## Screening crystals of space group R3m that contain phosphorus for a chosen effective electron mass

Among 11 crystals of space group R3m that contain phosphorus, I want the one whose effective electron mass comes to 0.35 mₑ within 0.01 mₑ. The effective electron mass is calculated with PBE in CP2K 2026.2, candidate by candidate. The structures were relaxed beforehand with PBEsol, not with the method used here. For each candidate the band gap is already known from earlier calculations, as follows.

| candidate | band gap (eV) |
|---|---|
| Ga5As2P3 | 1.0 |
| Al4InP5 | 1.2 |
| Al4In3As4P3 | 0.9 |
| Ga3InP4 | 1.1 |
| Ga5As4P | 0.6 |
| GaIn6P7 | 0.5 |
| Ca3AsPO8 | 4.3 |
| Ga4In3P7 | 0.8 |
| K3Li3AsP | 1.1 |
| Al3InAs2P2 | 1.5 |
| Al8Sb3AsP4 | 0.6 |

In earlier results for crystals of space group R3m that contain phosphorus, band gaps and effective electron masses mostly rise together, a larger band gap with a larger effective electron mass. That guides which candidate I try. The first crystal I calculate is Ga4In3P7, with an effective electron mass of 0.10 mₑ. The result is too low. Next is Al3InAs2P2, with a band gap of 1.5 eV, which is larger. It gives 0.34 mₑ. This crystal meets the target of 0.35 mₑ, and the search is over.